### The biaxial strain in the (100) plane at which Bi2SeO2 (I4/mmm) reaches a target maximum zone-centre phonon frequency without LO shift

Which biaxial strain in the (100) plane yields a maximum zone-centre phonon frequency without LO shift of 429.22 cm⁻¹ (within 0.70 cm⁻¹) for Bi2SeO2 (I4/mmm)? We answer with PBEsol calculations in VASP. The set of possible settings consists of 0, +1, +2 and +3 % and nothing in between.

A first run at 0 % returns 433.51 cm⁻¹. We start at the end of the available settings, and the value comes out too high. The remaining settings all lie on one side, so we take +2 % next and find 424.25 cm⁻¹. The linear estimate from the last two runs points to about +0.9 %. We run at +1 %, the closest available setting, and obtain 429.16 cm⁻¹. With this run the target 429.22 cm⁻¹ is met within the tolerance. The search is complete after three runs.